# Search for a target mean nearest-neighbour distance among crystals that contain magnesium

This section looks for a mean nearest-neighbour distance of 1.52 Å, to within 0.05 Å, among 16 crystals that contain magnesium. The mean nearest-neighbour distance of each candidate is computed separately with LDA in GPAW. The table below gives the known mean atomic mass of every candidate.

```
candidate      structure  mean atomic mass (u)
MgCuSn      half-Heusler                 68.85
Mg2PBr               R3m                 39.87
CaMg2Sb2           P-3m1                 66.44
Mg2CdO3            P-3m1                 34.84
MgGeO3              P4mm                 28.99
MgC2              I4/mmm                 16.11
Mg3As2              C2/m                 44.55
MgAgBi      half-Heusler                113.72
Mg3HgSe4           P-43m                 73.67
MgI2              P6_3mc                 92.70
Mg3Sb2             P-3m1                 63.29
Mg2Zn2TeS3          P3m1                 50.39
MgInNi2          Heusler                 64.13
MgSO4                I-4                 20.06
CsMg4As2P         P4/mmm                 51.37
MgZnSi2O6             R3                 24.18
```

Earlier results for crystals that contain magnesium show that those with a higher mean atomic mass mostly have a larger mean nearest-neighbour distance. This trend guides the choice of candidates.

Starting with Mg2PBr, the result is 2.47 Å. This is too high, so a crystal with a lower mean atomic mass is next: MgC2, with a mean atomic mass of 16.11 u. It gives 1.55 Å. This crystal meets the target of 1.52 Å within the tolerance, and the search stops.